Using HSE06 in PySCF, we look for the biaxial strain in the (0001) plane at which Al2SeS (P3m1) reaches a band gap of 1.905 eV, allowing a deviation of 0.008 eV. These calculations start from structures relaxed with PBE+D3(BJ), not with the method used for the properties themselves. The calculations can only be run at the following settings: -0.8, 0, +0.8 and +1.6 %.

The first run, at 0 %, gives 2.008 eV. Too high, then. To learn which way to go, a second run is made at +0.8 %, and it gives 1.952 eV. From a straight line through the two latest points, the target should lie near +1.47 %. The closest setting available, +1.6 %, yields 1.901 eV. The result therefore meets the target of 1.905 eV within the tolerance, and we end the search.